For AlB3N4 (Imm2), which pressure brings the lattice parameter c to 4.6996 Å, within 0.0005 Å? Each trial is a MACE-MPA-0+D3(BJ) calculation in MACE. The available settings are 0, 0.5, 1 and 2 GPa. There are no runs at any other setting.

We start at 0 GPa. That gives 4.7022 Å.

The value so far is too high. Since pressure usually shortens the lattice parameters, the next setting to try is 0.5 GPa, on the side that this points to. It gives 4.6995 Å. That is close enough to 4.6996 Å, within the tolerance, so the search ends after two runs.